### A worked search: matching a target mean nearest-neighbour distance among crystals that contain zirconium

Using r2SCAN in VASP 6.6.1, we calculate the mean nearest-neighbour distance of one candidate at a time, looking among 12 crystals that contain zirconium for one that gives 2.1944 Å within 0.0200 Å. The table below gives the mean atomic mass of each candidate, which we know beforehand.

| candidate | structure | mean atomic mass (u) |
|---|---|---|
| Zr3GeO8 | Cmmm | 39.52 |
| ZrTi2 | P-6m2 | 62.32 |
| Zr2SnPb3O9 | Cm | 71.12 |
| ZrCo6Si3Ge3 | P-6m2 | 57.46 |
| ZrGe3O8 | P-4m2 | 36.43 |
| Ba2SrZr2SnO9 | Cmmm | 53.83 |
| ZrSiC2 | P6_3mc | 35.83 |
| ZrHf2NiSi4 | Pm | 77.40 |
| ZrHfO4 | P-42_1m | 55.62 |
| YZr4O10 | I4/m | 40.92 |
| Zr7P4O8 | P-1 | 46.87 |
| BaSrZr2O6 | Pmm2 | 50.34 |

Earlier results tell us something helpful about crystals that contain zirconium: those with a higher mean atomic mass mostly have a larger mean nearest-neighbour distance. We let this guide the search.

The first candidate is ZrHf2NiSi4, and its mean nearest-neighbour distance comes out as 2.4748 Å. Too high. The next candidate should have a lower mean atomic mass, so we take ZrTi2, at 62.32 u, and get 2.7981 Å. The rule of thumb did not hold for ZrTi2, whose result moved away from the target. Other things besides the mean atomic mass play a role, so the search goes on. We are above the target, so we go to ZrSiC2, whose mean atomic mass of 35.83 u is lower. This gives 1.9541 Å. If the mean atomic mass and the result were linked by a straight line, the target would sit at about 43.37 u. We choose YZr4O10, whose mean atomic mass of 40.92 u is closest, and get 2.2056 Å. After four runs, we have our answer: YZr4O10, with 2.2056 Å, meets the target of 2.1944 Å.